### Picking one of the crystals of four elements by its minimum direct gap

We want to find, among 14 crystals of four elements, one whose minimum direct gap is 1.68 eV to within 0.10 eV. Each candidate is calculated in turn with PBEsol in Quantum ESPRESSO 7.5. Below is the volume per atom of every candidate as obtained in earlier calculations.

```json
[
  {"candidate": "K2NaRhF6 (Fm-3m)", "volume per atom (Å³)": 14.597},
  {"candidate": "ZrTiSn2O6 (Fm-3m)", "volume per atom (Å³)": 12.898},
  {"candidate": "BaSrZr2O6 (Amm2)", "volume per atom (Å³)": 14.390},
  {"candidate": "SrHfAl2O6 (Imm2)", "volume per atom (Å³)": 10.273},
  {"candidate": "LaYNb2O8 (C2)", "volume per atom (Å³)": 12.816},
  {"candidate": "HgPbSeS (P3m1)", "volume per atom (Å³)": 31.045},
  {"candidate": "Ba10Br4N5Cl (R-3m)", "volume per atom (Å³)": 28.116},
  {"candidate": "SrAl2B2S7 (R32)", "volume per atom (Å³)": 26.291},
  {"candidate": "Ba2LaNbO6 (C2/m)", "volume per atom (Å³)": 15.910},
  {"candidate": "Na2CaOF2 (P4/mmm)", "volume per atom (Å³)": 16.392},
  {"candidate": "NaLaTi2O6 (I-42m)", "volume per atom (Å³)": 11.391},
  {"candidate": "MgHgTeSe (R3m)", "volume per atom (Å³)": 30.801},
  {"candidate": "Cs2Pb2BrCl5 (Cmmm)", "volume per atom (Å³)": 36.465},
  {"candidate": "ScAlGa2S6 (R3)", "volume per atom (Å³)": 18.396}
]
```

Since earlier results for crystals of four elements show that those with a larger volume per atom mostly have a smaller minimum direct gap, we let the volume per atom guide which candidate comes next.

The search begins with Na2CaOF2, at 2.21 eV.

That is too high, so a crystal with a larger volume per atom is next: ScAlGa2S6, whose volume per atom is 18.396 Å³. It gives 1.60 eV.

This is the crystal we were looking for, so the search ends here, after two runs.